Which pressure gives Sb (Pm-3m) a Fermi velocity of 16.506 ×10⁵ m/s, to within 0.008 ×10⁵ m/s? We find out by calculating with AM05 in SIESTA. Here the calculations cover 0, 0.5, 1 and 1.5 GPa and no other settings.

The first run, at 1.5 GPa, gives 16.660 ×10⁵ m/s.
Starting at an end of the range, we get a value that is too high. That leaves one direction to search in. 1 GPa comes next and gives 16.614 ×10⁵ m/s.
Fitting a straight line to the last two results, we land at roughly -0.17 GPa. The closest setting is 0 GPa, and there we get 16.502 ×10⁵ m/s.
That falls inside the tolerance around the target, and we are done after three runs.